### Searching crystals that contain tin for a target bulk modulus

This search asks which of 10 crystals that contain tin has a bulk modulus of 51.3 GPa, within 7.0 GPa. We calculate the bulk modulus with PET-OMat-S in UPET 0.3.1, one candidate at a time.

Earlier calculations supply these values of the mean nearest-neighbour distance for the candidates:

| candidate | structure | mean nearest-neighbour distance (Å) |
|---|---|---|
| Si3Ge2SnN8 | Cm | 1.8895 |
| Na2In3SnPb2 | Pmmm | 3.3500 |
| SnBi | rock salt | 3.1774 |
| ZrFe2Sn2 | I4/mmm | 2.7113 |
| Si3GeSn2N8 | C2 | 1.8034 |
| Al8Sn3C3 | C2/m | 2.1550 |
| YMgGaSnN4 | Pm | 2.0673 |
| CdSnTe3 | R3m | 3.0117 |
| FeOs2Sn | Heusler | 2.7098 |
| In2Ni3Sn2 | C2/m | 2.6180 |

The search draws on a trend from earlier results: crystals that contain tin with a larger mean nearest-neighbour distance mostly have a lower bulk modulus. The first candidate is Si3GeSn2N8, with a bulk modulus of 190.1 GPa. To bring the value down, the next candidate is ZrFe2Sn2, with a larger mean nearest-neighbour distance of 2.7113 Å. It gives 105.7 GPa. A linear estimate through the last two results gives a mean nearest-neighbour distance of about 3.2965 Å for the target. Na2In3SnPb2, at 3.3500 Å, comes closest among those left and yields 32.0 GPa. A straight line through the last two results puts the target at a mean nearest-neighbour distance of about 3.1827 Å. Among the remaining candidates, SnBi comes nearest (3.1774 Å), and it gives 48.8 GPa. This crystal reaches the target of 51.3 GPa within the tolerance, and the search stops.